## A search among crystals of the CsCl type for a chosen mean nearest-neighbour distance

I sought, among 8 crystals of the CsCl type, a crystal with a mean nearest-neighbour distance of 2.806 Å within 0.020 Å. The mean nearest-neighbour distance was computed with LDA in GPAW 26.7.0, one candidate at a time.

The table below gives the mean atomic mass of every candidate, which was known before the search began.

```
candidate  mean atomic mass (u)
TiFe                      51.86
NbW                      138.37
CaCd                      76.24
LuRu                     138.02
YIr                      140.56
AlRh                      64.95
NiSi                      43.39
LiHg                     103.77
```

Among crystals of the CsCl type, a higher mean atomic mass has mostly gone together with a larger mean nearest-neighbour distance in earlier results, and I let this guide my choice.

I began with AlRh, for which the mean nearest-neighbour distance comes out as 2.561 Å. Too low. The next choice is therefore LiHg, with a higher mean atomic mass of 103.77 u. Its result is 2.782 Å. The result is below the target. Moving to a higher mean atomic mass, I took LuRu, at 138.02 u, which gives 2.816 Å. This crystal is the one sought, and three runs were enough to find it.